Setting the biaxial strain in the (0001) plane to reach a chosen mean nearest-neighbour distance in Ti2AlCuO6 (R3)

We want to find the biaxial strain in the (0001) plane at which the mean nearest-neighbour distance of Ti2AlCuO6 (R3) reaches 1.8794 Å, within 0.0008 Å. We answer this with calculations using PBEsol in the unnamed plane-wave code. The runs are limited to -2.25, -1.5, -0.75 and 0 %.

We begin with a run at 0 %. It gives 1.8968 Å. The value so far is too high. We know that stretching a crystal usually moves its atoms apart. So the next run used −0.75 %. It gave 1.8910 Å. From the last two runs, a straight line puts the target near −2.25 %. We use −2.25 %, which is nearest. This gives 1.8799 Å. That is close enough to the target of 1.8794 Å. The search stops here.